Target: a density of 2.226 g/cm³ within 0.200 g/cm³. Candidates: 10 crystals that contain oxygen. Calculations: PBE+U, SIESTA 5.4.2, one at a time.

Known in advance, the mean atomic mass of every candidate:

| candidate | mean atomic mass (u) |
|---|---|
| BaHf2PbO6 (Pmm2) | 79.8 |
| BiVO4 (I4_1/amd) | 54.0 |
| SrCaTi2O6 (P4/mmm) | 31.9 |
| SrTi2PbO6 (Pmm2) | 48.7 |
| Ca2ZnCoSi4O12 (C2) | 25.4 |
| ZrTi3O8 (P3m1) | 30.2 |
| TiO2 (P3_221) | 26.6 |
| TaAlO4 (P-4m2) | 45.3 |
| Ag2O (Pn-3m) | 77.2 |
| AlCuW2O8 (P2) | 48.9 |

For crystals that contain oxygen, earlier results indicate that mean atomic mass and density mostly rise together: a higher mean atomic mass usually means a higher density. The next candidate is picked on this basis.

1. Run 1, Ag2O: 6.804 g/cm³.
2. Too high. Next candidate, lower in mean atomic mass: TaAlO4 (45.3 u), with 7.484 g/cm³.
3. With TaAlO4, the result moved away from the target. The rule of thumb fails here, so mean atomic mass is not the only factor. The search continues. Since the last result is too high, the next candidate has a lower mean atomic mass: TiO2, at 26.6 u, giving 2.141 g/cm³.

The result matches the target 2.226 g/cm³, so this is the crystal looked for. The search stops after three runs.